### Worked example: the biaxial strain in the (110) plane at which SiC (zinc blende) reaches a given bulk modulus

Worked exercise: using PBEsol in Quantum ESPRESSO 7.5, determine the biaxial strain in the (110) plane for which the bulk modulus of SiC (zinc blende) equals 242 GPa to within 2 GPa. It should be borne in mind that the computations are limited to -2.25, -1.5, -0.75 and 0 %.

The first run, at 0 %, gives 221 GPa. With the first run made at a limit of the range and its value too low, settings on only one side are left for consideration. −0.75 % is selected next. The result is 232 GPa. Drawing a straight line through the two most recent results, we expect the target near −1.43 %. We therefore run at −1.5 %, the closest setting to hand, and obtain 243 GPa. This meets the target of 242 GPa within the tolerance, and the search ends after three runs.